Finding the biaxial strain in the (100) plane that gives ZrTiO4 (Cmmm) a chosen density

This section looks for the biaxial strain in the (100) plane that gives ZrTiO4 (Cmmm) a density of 4.93 g/cm³, allowing a tolerance of 0.01 g/cm³. The calculations were carried out with optB88-vdW in SIESTA. For this part of the report, the only settings that could be modelled were -2.4, -1.6, -0.8 and 0 %.

At 0 %, the first calculation gives 4.75 g/cm³. It is known that stretching a crystal usually lowers its density. As the result up to this point was too low, this pointed towards −1.6 %, which gave 4.87 g/cm³. The last two runs, joined by a straight line, point to about −2.40 %. At −2.4 %, the closest setting to that, the value is 4.93 g/cm³. Since this is within the tolerance, the search stopped at this point, having taken three runs.

The following table brings together all of the runs, listed in the order they were completed.

| strain (%) | density (g/cm³) |
|---|---|
| 0 | 4.75 |
| −1.6 | 4.87 |
| −2.4 | 4.93 |